Dependence of the minimum direct gap of LaTaPb2O6 (R-3) on shear strain between [11-20] and [0001]

Aim: to find the shear strain between [11-20] and [0001] at which the minimum direct gap of LaTaPb2O6 (R-3) reaches 2.738 eV, within 0.006 eV. Method: PBEsol calculations in VASP 6.6.1. The structures used here come from an earlier relaxation carried out with PBE. Only the settings 0, +1.2, +2.4 and +3.6 % are available for the calculations.

The first run is made at +2.4 % and gives 2.649 eV.

With the result below the target and only one point available, a probe at 0 % follows and yields 2.734 eV. With this result inside the tolerance, the search is concluded.